### Matching a wanted density within a set of crystals of two elements

The task is to find, among 11 crystals of two elements, a crystal with a density of 4.988 g/cm³, within 0.200 g/cm³. We calculate the density for one candidate after another, with PW91 in SIESTA. We already know the mean atomic mass of each crystal, and the table gives these values.

| candidate | mean atomic mass (u) |
|---|---|
| HfC (rock salt) | 95.25 |
| InTe2 (P-3m1) | 123.34 |
| K3P (P6_3/mmc) | 37.07 |
| ZrC (rock salt) | 51.62 |
| Ti2V (P-6m2) | 48.89 |
| SiO2 (I4_1/amd) | 20.03 |
| TiC (rock salt) | 29.94 |
| MoSi2 (I4/mmm) | 50.71 |
| YCu5 (P6/mmm) | 67.77 |
| LiAg (CsCl type) | 57.41 |
| CdO (rock salt) | 64.20 |

For crystals of two elements, earlier results suggest a simple trend: the mean atomic mass and the density tend to rise together, so a higher mean atomic mass mostly means a higher density. We let this trend guide the search.

We start the search with MoSi2 and obtain 6.138 g/cm³. We are above the target, and a crystal with a lower mean atomic mass comes next: K3P, at 37.07 u. Its result is 1.712 g/cm³. The last two results give a linear estimate. The target should lie at a mean atomic mass of about 47.17 u. Among those left, Ti2V is closest at 48.89 u. It yields 5.087 g/cm³. Since this falls within the tolerance, this crystal is the answer, found after three runs.